## Finding a crystal with a given Fermi velocity among crystals that contain iron

This search looks among 8 crystals that contain iron for a Fermi velocity of 1.1 ×10⁵ m/s within 0.1 ×10⁵ m/s. Candidates are taken one by one, and each is calculated with LDA in Elk 10.4.9. The atomic positions and cell shapes had already been relaxed with rev-vdW-DF2, not with the method used for these calculations. The table gives the known mean atomic mass of every candidate.

| candidate | structure | mean atomic mass (u) |
|---|---|---|
| FeBr2 | CdI2 type | 71.88 |
| FeNiSe2 | P-4m2 | 68.12 |
| FeCl2 | CdI2 type | 42.25 |
| ZnFeSe2 | P-4m2 | 69.79 |
| FeSe | rock salt | 67.41 |
| FeCl2 | R-3m | 42.25 |
| FeI2 | CdI2 type | 103.21 |
| FeCoSe2 | P-4m2 | 68.18 |

The choice is guided by earlier results for crystals that contain iron, in which a higher mean atomic mass mostly goes with a lower Fermi velocity.

First, FeSe is calculated, with a result of 2.5 ×10⁵ m/s. This is too high, so we move to a crystal with a higher mean atomic mass: FeI2, with 103.21 u. It gives 0.8 ×10⁵ m/s. This is too low, so we move to a crystal with a lower mean atomic mass: FeBr2, with 71.88 u. It gives 1.1 ×10⁵ m/s. The result is within the tolerance, so this is the crystal we were looking for.